Effective electron mass target across crystals of space group P3m1

Which of 11 crystals of space group P3m1 has an effective electron mass of 1.3 mₑ, within 0.1 mₑ? Candidates are calculated one by one with PBE in VASP 6.6.1. Earlier calculations supply band gap for all candidates, listed below.

```
candidate,band gap (eV)
Zn5PbS6,0.7
Zn3CdTe4,0.8
BaSr2Ti2SnO9,2.4
Cd5PbSe6,0.8
Sc2CS,1.3
Zn8Te3SeS4,0.5
Mg4Si3SnN8,0.8
InAgPCl,0.8
Zn3Pb5SeS7,0.8
La5YO9,3.8
Mg2Pb4SeS5,1.3
```

Earlier results for crystals of space group P3m1 show that a larger band gap mostly comes with a larger effective electron mass. This guides the choice of candidate.

Starting with Zn3CdTe4, the effective electron mass comes out as 0.1 mₑ. Result too low. Next candidate BaSr2Ti2SnO9, band gap 2.4 eV, larger than before. Result 1.3 mₑ. That matches the target of 1.3 mₑ, so this crystal is the answer. Search closed after two runs.